To locate the share of Se replaced by S giving a mean nearest-neighbour distance of 2.7578 Å (within 0.0010 Å) for InSbTeSe2 (single layer), a series of PBEsol calculations was run in GPAW. The grid of settings comprised 0, 33.3, 50, 83.3 and 100 % only.

The search began at 83.3 %, where the value was 2.7421 Å. The value was too low. To establish which way to proceed, a second run was carried out at 33.3 %, with the result 2.7617 Å. A straight line through the last two runs reached the target at about 43 %. The nearest available setting was 50 %, which gave 2.7580 Å. This agreed with the target of 2.7578 Å within the tolerance, and no more runs were needed after three runs.